## Which biaxial strain in the (001) plane gives Ti4H5 (P-42m) the wanted in-plane stress

The target was an in-plane stress of -2.2 GPa for Ti4H5 (P-42m), within 0.4 GPa, reached by varying the biaxial strain in the (001) plane. The calculations used PBE in Quantum ESPRESSO. Runs were possible only at -3, -1.5, +1.5 and +3 %.

Run 1 was made at +1.5 % and gave 2.0 GPa. It is known that more stretching needs more tensile stress. Because the current value was too high, -1.5 % was chosen next. It gave -2.0 GPa. The tolerance was met at this point, and the search for -2.2 GPa was complete.